The aim is to identify which of 11 crystals that contain hafnium has a formation energy of -2.128 eV/atom, within 0.100 eV/atom. The formation energy is calculated for one candidate at a time, using PBEsol in VASP. The table below lists the previously calculated mean nearest-neighbour distance for each of the candidates.

| candidate | structure | mean nearest-neighbour distance (Å) |
|---|---|---|
| Mg4HfTiO8 | P222_1 | 1.975 |
| Hf2TaN3 | Cm | 2.231 |
| SrZrHfPbO6 | F-43m | 2.225 |
| HfNb5Ge3C3 | P3m1 | 2.267 |
| HfTi2NbO8 | Cmmm | 1.991 |
| HfCo2Cu | P3m1 | 2.493 |
| Hf3MoC4 | R-3m | 2.255 |
| HfInFeCo | F-43m | 2.656 |
| HfBN2Cl | I-4m2 | 1.782 |
| BaHfSb2 | I4/mmm | 3.120 |
| Zr2Hf5C7 | C2/m | 2.303 |

Among crystals that contain hafnium, a larger mean nearest-neighbour distance has mostly been found together with a higher formation energy in earlier results, and the search is directed accordingly.

1. The search begins with HfTi2NbO8. Its formation energy is calculated to be -3.127 eV/atom.
2. As the result is too low, a candidate with a larger mean nearest-neighbour distance is taken next. For HfNb5Ge3C3 (2.267 Å), the calculation gives 0.174 eV/atom.
3. This is too high, so a crystal with a smaller mean nearest-neighbour distance is chosen next: SrZrHfPbO6, with a mean nearest-neighbour distance of 2.225 Å. It gives -2.999 eV/atom.
4. The value lies below the target. The search therefore moves to Hf3MoC4, whose mean nearest-neighbour distance of 2.255 Å is larger, and obtains -0.784 eV/atom.
5. Being above the target, this result points to a crystal with a smaller mean nearest-neighbour distance. Hf2TaN3, whose mean nearest-neighbour distance is 2.231 Å, gives -1.488 eV/atom.

After five runs, the workflow stops with no result in the required range. The selection rule, applied to the values computed so far, indicates a mean nearest-neighbour distance between 2.225 Å and 2.231 Å for the wanted crystal. None of the candidates not yet computed lies in this range. The value closest to it is -1.488 eV/atom, obtained for Hf2TaN3.